Searching crystals of space group Cm for a chosen density

We ask which of 13 crystals of space group Cm has a density of 4.03 g/cm³, within 0.10 g/cm³. The density is calculated with r2SCAN in the unnamed plane-wave code, one candidate at a time. We start from the mean atomic mass of the candidates, which is known and listed here.

| candidate | mean atomic mass (u) |
|---|---|
| Cd6TeSe2S3 | 88.02 |
| Cu2HgGeTeSeS2 | 83.88 |
| Zn3Be3TeSe5 | 62.14 |
| SrCaLiPt | 82.43 |
| Zn2CdTe2S | 88.40 |
| Zn2SnTe2Se | 97.27 |
| ScAl2InO6 | 30.97 |
| GaIn3As4 | 89.23 |
| AlGa5AsP5 | 50.45 |
| Al5In2AsP6 | 44.67 |
| Si2Ge3Pb | 80.21 |
| HfTi2Nb3C5N | 52.25 |
| Ge2Bi2Te4Se | 128.07 |

Within crystals of space group Cm, earlier results link a higher mean atomic mass to a higher density in most cases, which offers a guide for the search. We begin with Zn3Be3TeSe5, for which the calculation gives 4.94 g/cm³. Being above the target, this result leads us to Al5In2AsP6, which has a lower mean atomic mass of 44.67 u. The calculation returns 3.34 g/cm³. A straight line through the last two results puts the target at a mean atomic mass of about 52.20 u. Among the remaining candidates, HfTi2Nb3C5N comes nearest, at 52.25 u, and it gives 7.88 g/cm³. Drawing a straight line through the two most recent results, the target corresponds to a mean atomic mass of roughly 45.82 u. Of the candidates left, AlGa5AsP5 (50.45 u) is nearest, and its result is 4.00 g/cm³. The value for AlGa5AsP5, 4.00 g/cm³, lies close enough to 4.03 g/cm³, which concludes the search after four runs.